**A survey of crystals that contain nitrogen for a prescribed density**

The aim here is to identify, among 11 crystals that contain nitrogen, a crystal whose density equals 5.34 g/cm³ within 0.20 g/cm³. Candidates are calculated one after another with revPBE in SIESTA.

For each candidate, the mean atomic mass is already available and is listed below.

| candidate | structure | mean atomic mass (u) |
|---|---|---|
| Sr2ZrHfN4 | C2/m | 62.62 |
| YScGaN3 | I4mm | 40.93 |
| ZnInSiN3 | Cc | 41.72 |
| Zr3HfTiN5 | Imm2 | 57.01 |
| TaNb2N3 | C2/m | 68.13 |
| Ca2N | R-3m | 31.39 |
| W4MoN5 | P-6m2 | 90.13 |
| Al3InN4 | Pmmm | 31.47 |
| Sr2HfTiN4 | C2/m | 57.20 |
| ScInN2 | R-3m | 46.95 |
| AlIn3N4 | P-43m | 53.43 |

Earlier results for crystals that contain nitrogen show that those with a higher mean atomic mass mostly have a higher density, and this guides the choice of candidates.

Sr2HfTiN4 is calculated first and gives 6.78 g/cm³. Being too high, this value points to a crystal with a lower mean atomic mass. ScInN2, with 46.95 u, is calculated next and gives 6.21 g/cm³. To lower the result, the search moves to a lower mean atomic mass, selecting ZnInSiN3 (41.72 u). The value obtained is 5.57 g/cm³. The last two results, joined by a straight line, point to a mean atomic mass of about 39.84 u. This is best matched among the remaining candidates by YScGaN3 (40.93 u), for which the value is 5.35 g/cm³. This identifies the crystal sought, and the search concludes after four runs.